The aim was to find which of 14 crystals that contain caesium had a formation energy of -2.619 eV/atom, within 0.080 eV/atom. The formation energy was calculated with PBE in the unnamed code, one candidate at a time.

Values of the volume per atom, taken from earlier calculations, were available for all candidates and are listed below.

```
candidate	structure	volume per atom (Å³)
CsInCl3	Fm-3m	34.852
Cs2Cd2I3Cl3	P-4m2	37.381
Cs2YAgF6	Fm-3m	20.693
Cs2CoNiCl6	P-3m1	28.235
CsGaF4	I-4m2	21.833
CsCa2Nb3O10	P4/mmm	15.022
CsCuAuCl3	Ama2	31.972
Cs3Rb2Ca2As3	Imm2	39.302
CsTlClF2	Imm2	27.591
Cs2LaYZn2Te6	C2/m	39.040
Cs2InTlCl6	R3m	35.678
Cs2RbF3	I4/mmm	27.097
CsTe2O6	Fd-3m	16.427
CsBe2BO3F2	R32	14.184
```

For crystals that contain caesium, earlier results showed that the formation energy was mostly higher where the volume per atom was larger. The search made use of this. The search started with Cs2YAgF6, for which the result was -2.963 eV/atom. Since the value was below the target, the search moved to a larger volume per atom with CsGaF4, at 21.833 Å³, which gave -2.687 eV/atom. This was the crystal that had been looked for, and the search ended.